The aim is to find the biaxial strain in the (001) plane at which Zn3P2 (P4_2/nmc) has an in-plane stress of -1.2 GPa, to within 0.2 GPa. Each run uses PBE in VASP 6.6.1. Runs can be performed at -1.6, -0.8, +0.8 and +1.6 % and at no other settings.

The first run, at -1.6 %, gives -1.7 GPa. The current result is too low, and more stretching needs more tensile stress. This points to +0.8 % as the next setting. The run there gives 0.9 GPa. A linear estimate from the last two results puts the target near -1.14 %. The closest setting available, -0.8 %, gives -1.2 GPa. The search ends here, after three runs. The result is within the tolerance.

The runs described above are listed below in the order in which they were made.

| strain (%) | in-plane stress (GPa) |
|---|---|
| -1.6 | -1.7 |
| 0.8 | 0.9 |
| -0.8 | -1.2 |